Among 11 crystals that contain tellurium, we seek one whose formation energy equals −0.208 eV/atom within 0.020 eV/atom. The formation energy is computed with MACE-MPA-0+D3(BJ) in MACE 0.3.16, for a single candidate per run. The table below lists the mean atomic mass of each candidate, which is already known.

| candidate | structure | mean atomic mass (u) |
|---|---|---|
| Sb4Te3S3 | C2/m | 96.6 |
| Cd8TeSe3S4 | Pm | 87.0 |
| BiSb3Te4Se2 | R3m | 124.3 |
| Mg2Cd4Te5Se | Cm | 101.3 |
| Ga2TeSe | R3m | 86.5 |
| Sn4TeS7 | P3m1 | 68.9 |
| In4TeSe2S | Pm | 97.1 |
| GeSbTe3 | R-3 | 115.4 |
| Ga9In3Te2SeS9 | P31m | 66.4 |
| GaIn7Te4Se4 | Pm | 106.2 |
| BiSb3Te3Se3 | R3m | 119.4 |

Previous results for crystals that contain tellurium suggest a rule we can use here: a higher mean atomic mass mostly comes with a higher formation energy. We pick candidates accordingly.

The first calculation, for BiSb3Te3Se3, gives −0.253 eV/atom. The result is below the target. We therefore choose a candidate with a higher mean atomic mass, namely BiSb3Te4Se2 (124.3 u), and obtain −0.219 eV/atom. This crystal is therefore the one we were looking for, and the search ends after two runs.